At which biaxial strain in the (100) plane does the volume per atom of Cd3Hg2Te5 (R3m) come to 35.981 Å³, within 0.080 Å³? We run PBE calculations in CP2K 2026.2 to find out. We restrict the search to -2, -1, 0, +1 and +2 %, since the setup allows runs at these settings only.

The first run, at 0 %, gives 36.816 Å³.
The last run leaves the value too high. It is known that stretching a crystal usually gives it more volume. Accordingly, the next run takes -1 %, giving 36.419 Å³.
The last two runs define a straight line that meets the target at roughly -2.1 %. We take -2 %, the nearest available setting, and obtain 35.997 Å³.
The value is close enough to 35.981 Å³, so no further runs follow.